Our question is at what biaxial strain in the (001) plane the density of Ge2Sb2Te5 (Cm) reaches 5.947 g/cm³, allowing a tolerance of 0.008 g/cm³. To answer it, we run calculations with CHGNet 0.3.0 in the chgnet package. Only 0, +1, +2 and +3 % are available as settings for the runs, and any answer must be chosen from among them.

We begin with a first run at 0 %, which gives 6.050 g/cm³.

With a value that is too high, we can use what physics tells us to pick the next setting. In this case stretching a crystal usually lowers its density, which points toward +2 %, and that setting gives 5.942 g/cm³.

The result lies within the tolerance, which means the search is finished. Reaching 5.947 g/cm³ took two runs.

Interpolating between the calculated points, we estimate that the value would be exactly 5.947 g/cm³ at roughly +1.91 %.